**Adjusting the share of Cl replaced by Br to set the electronic permittivity of Rb2SnCl6 (Fm-3m)**

Using the unnamed code with PBE, we search for the share of Cl replaced by Br at which the electronic permittivity of Rb2SnCl6 (Fm-3m) comes to 2.701 within 0.030. The calculations are limited to a fixed set of settings, namely 0, 16.7, 50, 83.3 and 100 %.

At 50 %, the starting point, the result is 2.978. The result lies above the target. To learn which way to go, we add a run at 83.3 %, which gives 3.170.

From a linear estimate based on the last two runs, the target lies at about 2 %. Running at 0 %, the nearest available setting, yields 2.722. This is close enough to the target of 2.701, within the tolerance, and the search ends after three runs.